This section searches 11 crystals of space group P-43m for one with a minimum optical phonon frequency of 97.19 cm⁻¹. A deviation of 4.00 cm⁻¹ is allowed. Each candidate is calculated separately with r2SCAN in the unnamed code.

The table below lists the volume per atom of each candidate. These values come from earlier calculations.

```
candidate	volume per atom (Å³)
In7Au4Pd	22.9
Si3SnC4	11.6
Sn5C3	20.3
InB3As4	17.1
NbAu3Se4	27.8
In7CuAu4	22.6
Ti4PdPt3Ge4	17.5
In4PN3	17.8
ZrSn3C4	16.3
Al4SbAs3	24.4
Ga4Sb3P	26.5
```

Earlier results for crystals of space group P-43m show a trend. Those with a larger volume per atom mostly have a lower minimum optical phonon frequency. We use this to guide the choice.

The first candidate is Sn5C3. Its minimum optical phonon frequency comes out as 76.67 cm⁻¹. The result falls short of the target. The next crystal needs a smaller volume per atom. In4PN3 fits this with 17.8 Å³. Its result is 97.72 cm⁻¹. This crystal meets the target. No further candidates need to be checked.